At which strain along [0001] under uniaxial stress does the transverse strain of ZrMoN2 (P-3m1) reach -0.24 %, within 0.06 %? This section answers the question with PBEsol calculations in VASP 6.6.1. Calculations are available at -2, -1, +1 and +2 % and at no other settings.

At +2 %, the first run gives a value of -0.51 %.

We know that a crystal that is stretched in one direction usually shrinks across it. With the current value too low, this points to -1 % as the next setting, which gives 0.29 %.

From the last two runs, a linear estimate gives about +1.0 %. The run at +1 %, the nearest setting available, yields -0.26 %.

Since this is close enough to -0.24 %, the search is complete.

All runs described so far are summarised below, in the order in which they were performed.

| strain (%) | transverse strain (%) |
|---|---|
| 2 | -0.51 |
| -1 | 0.29 |
| 1 | -0.26 |